Crystals that contain germanium: locating a crystal by its bulk modulus

Calculations with MACE-MPA-0 in MACE, done one candidate at a time, were used to find which of 10 crystals that contain germanium has a bulk modulus of 165.2 GPa, within 5.0 GPa.

Earlier calculations give the following formation energies for the candidates:

```
candidate            formation energy (eV/atom)
Mn3Cd2Re3Ge4 (Cmmm)                        0.21
MgCdGe2O6 (R3)                            −1.92
Li2ZnGeO4 (C2/m)                          −1.88
Si2Ge3Sn (I-4m2)                           0.07
HfGeO4 (P2/c)                             −2.68
LaGeNO2 (Pmma)                            −1.88
Ba3GeS4 (Pm-3m)                           −1.49
Li4Ge3SnN4O4 (P1)                         −1.19
GeTe (R3m)                                −0.12
V2GeSnC2 (P3m1)                            0.33
```

Previous results for crystals that contain germanium say that a higher formation energy mostly means a lower bulk modulus, at least within this group. The search relies on that.

1. First candidate: Mn3Cd2Re3Ge4, with a bulk modulus of 114.9 GPa.
2. That is below target. Next is Li4Ge3SnN4O4, with a lower formation energy of −1.19 eV/atom. Result: 76.0 GPa.
3. Li4Ge3SnN4O4 breaks the expected trend, which shows that formation energy does not account for everything. Since the value is too low, a lower formation energy is needed. HfGeO4, with −2.68 eV/atom, gives 165.1 GPa.

This crystal meets the target within the tolerance. Total: three runs.